The question is which of 14 crystals that contain strontium has a band gap of 2.26 eV, within 0.10 eV. We calculate the band gap one candidate at a time with LDA in PySCF. Before these calculations, the structures were relaxed with a different method, PBEsol. The table gives the mean atomic mass of each candidate, which is known in advance.

| candidate | mean atomic mass (u) |
|---|---|
| Sr2ZrSnO6 (P4/mmm) | 48.12 |
| Sr3PbTe4 (Pm-3m) | 122.56 |
| SrSe (rock salt) | 83.30 |
| SrHF (half-Heusler) | 35.88 |
| Sr4SeO3 (Pm-3m) | 59.68 |
| CsSrI3 (cubic perovskite) | 120.25 |
| SrZrO3 (R3c) | 45.37 |
| SrTiO3 (R3c) | 36.70 |
| SrLi2SiO4 (P3_121) | 24.20 |
| Sr2SeS (P4/mmm) | 71.57 |
| SrHfO3 (R-3c) | 62.82 |
| SrPb3Te4 (Pm-3m) | 152.45 |
| SrHfO3 (cubic perovskite) | 62.82 |
| Sr3CaSe4 (Pm-3m) | 77.35 |

The choice is guided by earlier results for crystals that contain strontium, where a higher mean atomic mass usually came with a smaller band gap. First up is Sr4SeO3, with a band gap of 2.56 eV. Since the value is too high, we try Sr2SeS, which has a higher mean atomic mass of 71.57 u. Result: 2.39 eV. From the last two runs, a linear estimate suggests a mean atomic mass near 80.66 u. SrSe is closest among the rest at 83.30 u, and it comes out at 2.28 eV. The search is done, since this crystal is the match. Total: three runs.